### Adjusting the biaxial strain in the (001) plane to reach a set volume per atom in LiInIr4O8 (F-43m)

Using PBE in VASP, we determined the biaxial strain in the (001) plane required for the volume per atom of LiInIr4O8 (F-43m) to equal 12.785 Å³ within 0.020 Å³. Runs are available at -2, -1, 0, +1 and +2 % and at no other settings.

We began at 0 %, which yielded 12.608 Å³. The current result was too low, and given that stretching a crystal usually gives it more volume, the appropriate next setting was +2 %. This run returned 12.797 Å³. With this value inside the tolerance, the search was concluded. An interpolation between the runs indicates that 12.785 Å³ itself would be obtained at roughly +1.87 %.